I wanted to find which of 14 crystals of four elements has a mean nearest-neighbour distance of 3.3625 Å, within 0.0300 Å, calculating the mean nearest-neighbour distance for one candidate at a time with PET-OMat-S in UPET 0.3.1.

The table below lists the mean atomic mass of each candidate, which was already known.

| candidate | mean atomic mass (u) |
|---|---|
| Hf2VRu2N5 (I4/mmm) | 68 |
| Gd2TiCoO6 (Fm-3m) | 52 |
| ZrTaCoSi2 (I-4m2) | 77 |
| NiPd2RuGe2 (P-6m2) | 86 |
| Ga2In4Sb5N (P3m1) | 102 |
| Re6GeSnC2 (P4/mmm) | 133 |
| Al4Co2WMo (Pmm2) | 63 |
| Hf2Ti5IrSi8 (Pm) | 63 |
| Cs2SnPbI6 (P4/m) | 135 |
| Zr3Hf4IrSi8 (Pm) | 88 |
| GaInTeSe (Ima2) | 98 |
| SrCaCo2O4 (P4/mmm) | 39 |
| BaAlGeF (P4/nmm) | 64 |
| AlGa2In3As6 (P1) | 80 |

Among crystals of four elements, earlier results indicate that a higher mean atomic mass usually comes with a larger mean nearest-neighbour distance. This tells me which candidate to try.

1. My first calculation was for Gd2TiCoO6. It gave 2.0829 Å.
2. To bring the value up, I picked Cs2SnPbI6, with a higher mean atomic mass (135 u), and got 3.3479 Å.

For Cs2SnPbI6 I obtained 3.3479 Å, which meets the target. In total I needed two runs.